Adjusting biaxial strain in the (010) plane to bring BaTeSe (Fmmm) to a target minimum direct gap

I search for the biaxial strain in the (010) plane that gives BaTeSe (Fmmm) a minimum direct gap of 1.65 eV (tolerance 0.01 eV), calculating with GLLB-SC in GPAW. The geometries come from an earlier relaxation with PBEsol. I can only run the calculations at -1, -0.5, 0, +0.5 and +1 %.

First run at 0 %: 1.73 eV.

That is too high, and one run does not tell me which way to move, so I try +1 % next. It gives 1.64 eV.

Close enough to 1.65 eV. I stop the search after two runs.